Using VASP with PBE, we look for the pressure at which the lattice parameter a of SrHfO3 (cubic perovskite) comes to 4.0711 Å, to within 0.0030 Å. Sampling is restricted to 0, 3, 6 and 9 GPa, with nothing in between.

A first calculation at 0 GPa returns 4.1386 Å. It is known that pressure usually shortens the lattice parameters. With the current value too high, that points to 6 GPa, and the run there gives 4.0917 Å.

From the last two results, a straight line suggests roughly 8.6 GPa. The nearest choice is 9 GPa, which gives 4.0708 Å. This falls within the tolerance, so the search for 4.0711 Å ends with three runs.